Selecting among crystals of space group P4mm by volume per atom

Which of 13 crystals of space group P4mm has a volume per atom of 17.08 Å³, within 0.20 Å³? We answer this by calculating the volume per atom of one candidate after another with LDA in VASP 6.6.1. The mean atomic mass of each candidate is already known and is listed below.

| candidate | mean atomic mass (u) |
|---|---|
| SrTiO3 | 36.70 |
| WTeO6 | 50.93 |
| Zr2Ti2CuAg | 74.93 |
| CoNiSiGe | 54.59 |
| YScIn2N4 | 52.44 |
| TaAlCoIr | 114.77 |
| HfTiPb2O6 | 73.68 |
| Sb2IBrO2 | 80.39 |
| PdIr2Si3 | 95.85 |
| TiNb2CoCu6 | 67.39 |
| TiCrRu2N2 | 55.00 |
| Mn2Al2GePb | 73.94 |
| WMoO6 | 46.97 |

Earlier results for crystals of space group P4mm link a higher mean atomic mass to a larger volume per atom in most cases, and the candidates are chosen accordingly. We start with WTeO6, which gives 13.43 Å³. To raise the result, we select Sb2IBrO2, with a higher mean atomic mass of 80.39 u. Its value is 20.42 Å³. Drawing a straight line through the last two points gives a mean atomic mass of about 66.31 u for the target. TiNb2CoCu6, with 67.39 u, is the nearest of those left and gives 12.59 Å³. From the last two results, a linear estimate suggests a mean atomic mass of about 74.84 u. Among the remaining crystals, Zr2Ti2CuAg (74.93 u) is closest, and its value is 17.10 Å³. This crystal meets the target, and no further candidates are examined.